The minimum direct gap of LiAlO2 (R-3m) should reach 7.022 eV, within 0.060 eV. The biaxial strain in the (0001) plane needed for this is found from PBEsol+D3 calculations in SIESTA. Calculations are available only at the following settings: -2.4, -1.2, 0, +1.2 and +2.4 %.

The run at -1.2 % comes first and gives 6.809 eV. The value is too low. With only one run the direction is unknown, so a second run follows at +1.2 %, giving 6.253 eV. By a linear estimate, the target lies at about -2.1 %. The next run uses the nearest available setting, -2.4 %, and gives 7.029 eV. The value falls inside the tolerance around the target, 7.022 eV, and the search ends.